The question here is at which pressure the lattice parameter c of PdPtGe2 (Pmn2_1) reaches 6.16 Å, within 0.01 Å. Calculations with PBE in GPAW answer it. One thing to be aware of is that the setting cannot be varied freely. Runs are possible at 0, 2.5, 5 and 7.5 GPa and at no other values.

I started at 0 GPa, which gives 6.23 Å. The current result is too high, and pressure usually shortens the lattice parameters. Putting those two together, the next setting to try was 5 GPa. It gave 6.16 Å. That is within the tolerance, so the search stops here.